### Adjusting the biaxial strain in the (001) plane to reach a target volume per atom in Ba2YCu3O7 (Pmmm)

For Ba2YCu3O7 (Pmmm), the aim was to find the biaxial strain in the (001) plane at which the volume per atom reaches 13.093 Å³, to within 0.020 Å³. The calculations were made with PET-MAD-S 1.6 in UPET. The calculations can only be carried out at -1, -0.5, 0, +0.5 and +1 %, so the answer is limited to these settings.

The starting point was 0 %, where the result was 13.241 Å³. With the result too high, I relied on the fact that stretching a crystal usually gives it more volume. That points towards -1 %, which gave 13.089 Å³. As this is within the tolerance, no further runs were needed. The search took two runs in total. Between the runs, exactly 13.093 Å³ would lie at about -0.974 %, by interpolation.